Step by step: choosing the pressure for a wanted Fermi velocity in Ga2SbAs (P-4m2)

The task: find the pressure at which Ga2SbAs (P-4m2) has a Fermi velocity of 10.50 ×10⁵ m/s, give or take 0.02 ×10⁵ m/s. Calculations with PBE, run in VASP 6.6.1, will answer it. In this tutorial, the only settings we can run are 0, 1, 2 and 3 GPa.

To begin, a run at 0 GPa yields 10.19 ×10⁵ m/s. With the first run at the end of the range and its value too low, the settings on one side are all that is left. The run with 2 GPa gives 10.51 ×10⁵ m/s. Since this lies within the tolerance, no further runs are needed. To hit 10.50 ×10⁵ m/s exactly, interpolation between the runs points to a setting of about 1.94 GPa.